Target: a mean nearest-neighbour distance of 1.916 Å for TiCoO3 (R-3), within 0.002 Å. Parameter: biaxial strain in the (10-10) plane. Method: rigid-ion Morse in LAMMPS 22 Jul 2025. Only the settings -3, -1.5, 0, +1.5 and +3 % can be run.

The first run, at 0 %, gives 1.929 Å.

Stretching a crystal usually moves its atoms apart, and the value so far is too high. The next run accordingly uses -1.5 % and yields 1.915 Å. The result is within the tolerance, so no further runs are needed. Total: two runs.